Target: ionisation energy = 4.812 eV ± 0.040 eV. Candidates: 10 films with (110) faces. Method: PBE+D3 in GPAW, one candidate per run. Before the calculations reported here, each structure was relaxed using PBE.

The table lists the band gap of each candidate as obtained in earlier calculations.

```
candidate       crystal structure                     film  band gap (eV)
MgO(110)                rock salt                    9.0 Å            2.0
GaAs(110)                       –  10 Å, As at the surface            0.9
InCuSe2(110)                I-42d                    8.3 Å            0.6
InAs(110)             zinc blende                    8.8 Å            0.9
CsKTe3(110)                Cmc2_1                   13.9 Å            0.7
SnS2(110)                   I-42d                    6.5 Å            1.7
CdTe(110)             zinc blende                   14.0 Å            1.2
GaP(110)              zinc blende                    9.7 Å            1.1
Ga5Sb2As3(110)                  –  10 Å, Sb at the surface            0.4
GaSb(110)             zinc blende                    8.8 Å            0.5
```

For films with (110) faces, earlier results indicate that the ionisation energy is mostly higher where the band gap is larger. The search uses this as a guide. The first candidate is SnS2(110), with an ionisation energy of 6.238 eV. Since the value lies above the target, Ga5Sb2As3(110) is chosen for its smaller band gap of 0.4 eV. It yields 4.477 eV. From a straight line through the two latest results, the band gap sought is about 0.6 eV, so InCuSe2(110), whose band gap of 0.6 eV is nearest among those remaining, is calculated next. It gives 4.796 eV. The tolerance is met, and this crystal is the one looked for. The search took three runs.